Calculations with PBEsol in the unnamed plane-wave code are used to find which of 11 crystals of space group I4/mmm has a formation energy of -1.8784 eV/atom to within 0.0700 eV/atom, treating one candidate at a time.

The following table gives, for each candidate, the mean nearest-neighbour distance taken from earlier calculations.

| candidate | mean nearest-neighbour distance (Å) |
|---|---|
| AlFe7 | 2.4089 |
| Zn2Cd3S5 | 2.5798 |
| MoPb2 | 2.9799 |
| ThPt2Ge2 | 2.6426 |
| Zr2HfCN2 | 2.2776 |
| Sc2GaC2 | 2.0332 |
| Ga4Ag3 | 2.8411 |
| ZrTiGe | 2.6193 |
| Zr3Hf2N5 | 2.2516 |
| InNi3 | 2.5750 |
| YSc2AlN4 | 2.1401 |

Earlier results show a trend for crystals of space group I4/mmm: those with a larger mean nearest-neighbour distance mostly have a higher formation energy. Candidates are chosen with this in mind. The first candidate is ThPt2Ge2, with a calculated formation energy of -0.8485 eV/atom. As the value is too high, a candidate with a smaller mean nearest-neighbour distance is selected, namely Zr3Hf2N5, with 2.2516 Å. Its result is -1.9107 eV/atom. This lies within the tolerance, and the crystal is accordingly the one being looked for.